This workflow searches 10 crystals that contain cadmium for one whose formation energy equals −0.3202 eV/atom to within 0.0300 eV/atom, calculating candidates one after another with rVV10 in the unnamed code. As a starting point, the workflow draws on earlier calculations of the volume per atom, listed here for every candidate.

| candidate | volume per atom (Å³) |
|---|---|
| CdAsSe3 (R-3) | 26.581 |
| CdSn5Se6 (Pmm2) | 27.936 |
| Cd3Sn3Te3SeS2 (Cm) | 27.862 |
| CdO (rock salt) | 13.660 |
| CdGe2SnO5 (P3m1) | 15.077 |
| CdGe2I6 (P-3m1) | 36.616 |
| TiCdSnTe4 (R3m) | 30.990 |
| CdSn5S6 (Pm) | 25.110 |
| CdGe2Cl6 (P-3m1) | 25.745 |
| CdSnTeSe (R3m) | 28.808 |

In earlier results for crystals that contain cadmium, crystals whose volume per atom is larger mostly have a formation energy that is higher, which serves as a guide for the selection.

1. The search starts with Cd3Sn3Te3SeS2, and the calculation gives −0.4007 eV/atom.
2. With the last result too low, CdSn5Se6 is chosen next for its larger volume per atom of 27.936 Å³. Its calculation gives −0.4677 eV/atom.
3. The result for CdSn5Se6 moved away from the target, against the rule of thumb, which shows that volume per atom is not all that matters. The search continues. Since the result lies below the target, a crystal with a larger volume per atom is taken next: TiCdSnTe4, at 30.990 Å³, which gives −0.3344 eV/atom.

This crystal is therefore the one the search was looking for, and the search ends after three runs.